Crystals that contain phosphorus selected by their volume per atom

Among 14 crystals that contain phosphorus, we search for one whose volume per atom equals 22.3 Å³ to within 0.6 Å³. Each candidate is calculated in turn with PBE in VASP. The following table gives the mean atomic mass, already available for all candidates.

```
candidate          structure  mean atomic mass (u)
Ge3P4                   Immm                 48.83
CdP                     Cmcm                 71.69
Ca3AsP                 Pm-3m                 45.23
TaAlP2SO12                Cc                 29.05
Ga2InP3                   P1                 57.86
Al4BSbP2                Cmm2                 37.81
OsWP3                   P4mm                 93.40
HgPI3       cubic perovskite                122.45
GaP3              Cu3Au type                 40.66
LiNb3P                 Pm-3m                 63.33
CsTaAlP3               P-6m2                 72.29
Si3P2                  P-3m1                 29.24
AlP2                  P6_3mc                 29.64
AlP5                   F-43m                 30.31
```

Among crystals that contain phosphorus, a higher mean atomic mass has mostly gone together with a larger volume per atom in earlier results, and the search makes use of this.

1. A first calculation on TaAlP2SO12 yields 13.7 Å³.
2. Since the value is too low, we move to a crystal with a higher mean atomic mass, namely CdP at 71.69 u. Its result is 21.2 Å³.
3. A straight line through the last two results puts the target at a mean atomic mass of about 77.94 u. Among the remaining candidates, CsTaAlP3 comes nearest, at 72.29 u, and it gives 22.3 Å³.

The search thus ends with this crystal, which matches the target of 22.3 Å³ within the tolerance. In total it took three runs.